This entry records a search over pressure for NbC (rock salt). The target is a volume per atom of 10.96 Å³, within 0.01 Å³, and each run is a PBEsol calculation in the unnamed plane-wave code. The available runs cover 0, 1.5, 3 and 6 GPa and nothing in between.

My first calculation is at 0 GPa. It gives 11.01 Å³.
With the value too high, I used what is known from physics: pressure lowers the volume per atom. That pointed me to 3 GPa, and the run gave 10.91 Å³.
By a linear estimate from the last two runs, the target lies near 1.5 GPa. I run the closest available setting, 1.5 GPa, and get 10.96 Å³.
This result meets the target within the tolerance, and three runs were enough.